### Search among crystals that contain zinc for a given band gap

Goal: find which of 15 crystals that contain zinc has a band gap of 1.08 eV, within 0.10 eV. The band gap is calculated for one candidate at a time with G0W0@PBEsol in VASP 6.6.1. Before these runs, all structures were relaxed using PBEsol. Candidates with their known mean atomic mass:

```
candidate      structure  mean atomic mass (u)
Mg2ZnO3           I4/mmm                 27.00
MgZn2Te3            P3m1                 89.64
MgZnO2            Pmc2_1                 30.42
Zn2TeSe             P3m1                 84.33
Zn2SiSnO6             R3                 37.35
Zn3CdS4             P3m1                 54.60
LiZnAs      half-Heusler                 49.08
Zn4TeSeS2           P3m1                 66.53
ZnSO4              F-43m                 26.91
ZnCdSiGeO6            R3                 37.45
ZnGeN2              R-3m                 41.51
Zn2TeSe            P-4m2                 84.33
MgZnO2            P4/mmm                 30.42
MgZn2O3             P3m1                 33.84
ZnSe            wurtzite                 72.18
```

Among crystals that contain zinc, a higher mean atomic mass has mostly gone with a smaller band gap in earlier results, so that guides which candidate to try.

A first calculation for MgZn2O3 gives 2.75 eV. Since the value is too high, Zn3CdS4 is tried next for its higher mean atomic mass of 54.60 u. It gives 2.61 eV. That is too high, so the next candidate should have a higher mean atomic mass: Zn4TeSeS2, with 66.53 u, which gives 1.05 eV. This is the crystal sought, and the search ends.